## Finding the pressure at which TaSbO5 (Cmcm) reaches the wanted lattice parameter a

The task was to find, by calculation with PBE in Quantum ESPRESSO 7.5, the pressure at which TaSbO5 (Cmcm) has a lattice parameter a of 7.3942 Å within 0.0090 Å. I should say that runs are possible at 0, 1.5, 3, 4.5 and 6 GPa and at nothing in between.

At 0 GPa, the first calculation gave 7.5273 Å.

Up to now the value is too high. It is known that pressure usually shortens the lattice parameters. Following that, the search moves on to 3 GPa, where the result is 7.4442 Å.

A linear estimate from the last two runs gives about 4.8 GPa. The next run was therefore at 4.5 GPa, the nearest available setting, with a result of 7.3932 Å.

With 7.3932 Å at 4.5 GPa, the target is met. In all, this took three runs.